### The minimum direct gap across crystals of space group P6_3mc: locating a target value

Sequential r2SCAN calculations in VASP 6.6.1 are used to identify, among 11 crystals of space group P6_3mc, a crystal with a minimum direct gap of 1.04 eV within 0.03 eV. Crystal structures were relaxed beforehand with r2SCAN+D3(BJ). The mean atomic mass of each candidate is known beforehand and listed below.

| candidate | mean atomic mass (u) |
|---|---|
| In2SbI | 120 |
| GaSe | 74 |
| GaInSeS | 74 |
| SnSeS | 77 |
| MoTeSe | 101 |
| In2TeSe | 109 |
| SnS2 | 61 |
| SnO2 | 50 |
| SnSe2 | 92 |
| WTeSe | 130 |
| GePBr | 61 |

Candidates are ordered using a trend found earlier for crystals of space group P6_3mc, in which a higher mean atomic mass mostly goes with a smaller minimum direct gap. The search starts with SnS2: 1.88 eV. Since the result is too high, the next candidate has a higher mean atomic mass. In2TeSe, with 109 u, gives 0.58 eV. The last two points, taken as linear, give a mean atomic mass of about 92 u for the target. The nearest remaining candidate, SnSe2 with 92 u, gives 1.03 eV. This is the crystal that was sought, and the search ends.